**Searching crystals of space group P4/mmm for a wanted transverse speed of sound**

Among 13 crystals of space group P4/mmm, we want one whose transverse speed of sound is 2.9 km/s, within 0.1 km/s. The transverse speed of sound comes from PET-OMAD-S calculations in UPET, one crystal at a time.

The mean atomic mass of each candidate is already known. It is listed below.

| candidate | mean atomic mass (u) |
|---|---|
| Mg2AuRh | 87 |
| Ba4BiSb | 147 |
| TiTaW2 | 149 |
| PdIr | 149 |
| Ca2SeS | 48 |
| TaCo2Ru | 100 |
| NaPb | 115 |
| Ca6BiPCl6 | 50 |
| Al2RhIr | 87 |
| MgZnO2 | 30 |
| PtIr | 194 |
| TaMo3 | 117 |
| Ta3Al5 | 85 |

Among crystals of space group P4/mmm, the transverse speed of sound is mostly lower where the mean atomic mass is higher. This is known from earlier results. We choose candidates with it in mind.

Candidate 1 is PdIr. We get a transverse speed of sound of 2.7 km/s. The result is too low. Next comes a crystal with a lower mean atomic mass. We take Ba4BiSb (147 u) and get 1.6 km/s. Against the rule of thumb, Ba4BiSb moves us away from the target. The mean atomic mass is clearly not all that counts. The search continues. Since the value lies below the target, we turn to Ta3Al5, whose mean atomic mass is lower at 85 u. It gives 2.9 km/s. This is the crystal we were looking for.